Selecting from crystals of space group P-4m2 by band gap

Problem: which of 15 crystals of space group P-4m2 has a band gap of 1.64 eV, within 0.10 eV? We calculate the band gap one candidate at a time, with SCAN in VASP. Before these calculations, all structures had been relaxed with PBE.

The following table lists the mean atomic mass of each candidate, which is known beforehand.

```
candidate   mean atomic mass (u)
YNbO4                         41
HfSn3O8                       55
Ba3Mg2Bi3                    136
ScZnTlC2                      68
ZrTi3O8                       30
Pb3C                         158
MgBe8CdCu2                    28
Ba2HCl2F                      61
NbBiO4                        61
ZrTiSe4                       76
AlInAs2                       73
ZrTiO4                        34
SiGe2Sn                       73
In2SbAs                      107
Zn2PbP2                       80
```

Earlier results for crystals of space group P-4m2 show a trend. Those with a higher mean atomic mass mostly have a smaller band gap. We use this to guide the choice. The search begins with YNbO4, which gives 2.06 eV. Too high. Next comes HfSn3O8, with a higher mean atomic mass of 55 u. It yields 1.63 eV. The result agrees with the target 1.64 eV within the tolerance. The search ends with this crystal after two runs.